The share of In replaced by Ga is varied until the mean nearest-neighbour distance of AlIn2As3 (Pm), calculated with r2SCAN in VASP, lies within 0.004 Å of 2.531 Å. The choice is limited to 0, 25, 50, 75 and 100 %, since runs are possible only there.

Starting at 25 %, the value is 2.497 Å. The value is too low. With one run the direction is unknown, so a second is made at 50 %, giving 2.477 Å. The last step went the wrong way, so the next run is at 0 %, on the other side. It gives 2.534 Å. The search therefore ends, since the result is within the tolerance.